## Matching a target effective electron mass within crystals of space group Fm-3m

The task is to find, among 9 crystals of space group Fm-3m, one with an effective electron mass of 0.279 mₑ to within 0.010 mₑ. I run r2SCAN+D3(BJ) in the unnamed plane-wave code for one candidate after another. The table gives the band gap of each candidate, taken from earlier calculations.

| candidate | band gap (eV) |
|---|---|
| Na6CdBr8 | 3.980 |
| K2MgZnF6 | 6.612 |
| Na6CdCl8 | 4.890 |
| Sr2SiGeO6 | 2.226 |
| TiCd2SiO6 | 1.187 |
| SrMgTi2O6 | 2.389 |
| Ca2TiSiO6 | 2.911 |
| KLiTa2O6 | 2.752 |
| Na6CdI8 | 2.976 |

Among crystals of space group Fm-3m, a larger band gap has mostly gone with a larger effective electron mass in earlier results, and this guides my choice.

My first run is for Na6CdCl8, and the result is 0.510 mₑ. Above the target. A crystal with a smaller band gap comes next, Na6CdI8 with 2.976 eV, giving 0.445 mₑ. That is too high, so I take a crystal with a smaller band gap next: Sr2SiGeO6, whose band gap is 2.226 eV. It gives 0.273 mₑ. With this crystal the search is complete after three runs.